## Finding the pressure that gives Ta2WMoN4 (P3m1) a chosen lattice parameter a

This section determines the pressure that brings the lattice parameter a of Ta2WMoN4 (P3m1) to 2.869 Å within 0.001 Å. The calculations use r2SCAN-L in VASP. Our calculations admit no settings other than 0, 2, 4 and 8 GPa.

We begin at 0 GPa and obtain 2.891 Å.

So far the value is too high. Given that pressure usually shortens the lattice parameters, the search turns to 2 GPa, where the calculation yields 2.886 Å.

From a linear estimate through the last two points, the target lies at about 8.8 GPa. At 8 GPa, the closest available setting, the calculation gives 2.869 Å.

This meets the target 2.869 Å within the tolerance and ends the search after three runs.